The aim is to identify which of 8 crystals of space group R-3 has a band gap of 1.5 eV within 0.1 eV. Candidates are calculated one after another with r2SCAN in VASP 6.6.1. The mean nearest-neighbour distance of each candidate, known from earlier calculations, is listed below.

| candidate | mean nearest-neighbour distance (Å) |
|---|---|
| RbSn2Sb3O12 | 1.95 |
| RbSn2P3O12 | 1.66 |
| La4Zr3O12 | 2.15 |
| Y3Pd4 | 2.85 |
| KAlC2O6 | 1.49 |
| RbSn2As3O12 | 1.80 |
| CdCoC2O6 | 1.47 |
| LaSn2BiO6 | 2.18 |

Earlier results for crystals of space group R-3 show that those with a larger mean nearest-neighbour distance mostly have a smaller band gap. This is used to guide the choice of candidates.

The search starts with KAlC2O6, which gives 5.4 eV.

A larger mean nearest-neighbour distance is sought in the next candidate because the last result lies above the target. This leads to LaSn2BiO6, with 2.18 Å, which gives 1.5 eV.

The target is thereby met within the tolerance, and this crystal is taken as the one looked for.